At which strain along [0001] under uniaxial stress does the uniaxial stress of InGaZnO4 (R3m) reach -2.997 GPa, give or take 0.500 GPa? Calculations with PBEsol in VASP can answer that. The choice is limited to the settings that can actually be calculated, namely -3, -1.5, +1.5 and +3 %.

The search opens at -3 %, with a result of -5.227 GPa.

With the current value too low, we can use a simple physical fact. More stretching needs more tensile stress. Following this, the search moves to +1.5 % and obtains 2.690 GPa.

The last two runs, joined by a straight line, reach the target at roughly -1.7 %. So the next run is at -1.5 %, the nearest setting available, giving -2.657 GPa.

That is within the tolerance, so the search ends here after three runs.